# A target electron affinity among films that contain bismuth

Using VASP and LAK, the electron affinity of 11 films that contain bismuth is calculated one candidate at a time until a value of 2.8 eV within 0.1 eV is found. Before these calculations, the structures were relaxed with PBE. The band gap of each candidate is known from earlier calculations and is listed below.

```
candidate            crystal structure    film  band gap (eV)
NaBiSeS(11-20)                     R3m   8.3 Å            2.1
Al2BiAs(11-20)                    P3m1   8.6 Å            1.3
In2BiSb(11-20)                     R3m   9.5 Å            0.6
LaBiS3(11-20)                     P3m1   6.9 Å            2.4
Bi2Se3(001)                       Pnma  22.9 Å            1.4
Al3Ga3Bi2SbAs3(010)                 Cm  19.2 Å            0.6
BiSb(11-20)                        R3m   4.5 Å            0.1
TlBiSe2(11-20)                    R-3m  10.8 Å            0.4
NaBiTeSe(11-20)                    R3m   6.5 Å            0.8
Bi2SeO2(101)                    I4/mmm  11.2 Å            1.9
NaBiO2(001)                       C2/c   9.6 Å            2.4
```

The choice is guided by earlier results for films that contain bismuth, in which a larger band gap mostly came with a smaller electron affinity.

Calculation of the first candidate, NaBiO2(001), yields 2.4 eV.

A smaller band gap is sought because the last value is too low. The candidate Bi2SeO2(101) (1.9 eV) is taken and gives 2.8 eV.

The target of 2.8 eV is met, so this is the crystal that was looked for.